## Finding the strain along the line at right angles to a shortest lattice vector under uniaxial stress that gives Bi3SbSe6 (single layer) a chosen band gap

Suppose we want the band gap of Bi3SbSe6 (single layer) to be 0.532 eV, within 0.009 eV. At which strain along the line at right angles to a shortest lattice vector under uniaxial stress does this happen? We find out through calculations with PBEsol, run in GPAW. Only -1, 0, +1 and +2 % are available as settings for the runs, and any answer must be chosen from among them.

At -1 %, the starting point of the search, the result is 0.718 eV. Since the first run sat at the edge of the available settings and its value was too high, all remaining candidates lie on one side. Of these, 0 % comes next, and it gives 0.658 eV.

A straight line through the last two runs reaches the target at about +2.1 %. The nearest setting available is +2 %, and it gives 0.533 eV. We have found the setting we were looking for: +2 % gives 0.533 eV, which meets the target of 0.532 eV after three runs.

The following table sums up each run discussed so far, starting with the earliest.

\begin{tabular}{lr}
\hline
strain (\%) & band gap (eV) \\
\hline
-1 & 0.718 \\
0 & 0.658 \\
2 & 0.533 \\
\hline
\end{tabular}